Among 11 crystals that contain zinc, which one comes to a minimum direct gap of 1.59 eV, within 0.08 eV? To find out, r2SCAN calculations are run in the unnamed code, one crystal at a time. The mean atomic mass of each candidate is already known and is listed below.

```
candidate	mean atomic mass (u)
TiZnO3 (Pna2_1)	32
Zn2CdTe3 (P6_3mc)	104
Zn5TeSe2S2 (Imm2)	68
MgZn3O4 (P4/mmm)	36
ZnCdTe2 (Pmn2_1)	108
ZnAg2SnSe3S (Cm)	84
ZnHgPbTe3 (Imm2)	143
ZnGeS3 (R-3)	47
MgZn2WO6 (I4/m)	43
Zn3Be2Te3Se2 (R3m)	75
Zn2AlAgTe4 (I-42m)	97
```

To choose among the candidates, we use what earlier results show for crystals that contain zinc: a higher mean atomic mass mostly comes with a smaller minimum direct gap.

The first candidate is MgZn2WO6, with a minimum direct gap of 2.26 eV. Above the target. Next is Zn5TeSe2S2, with a mean atomic mass of 68 u, which is higher. The calculation gives 1.65 eV. The result is within the tolerance. This is the crystal we were searching for.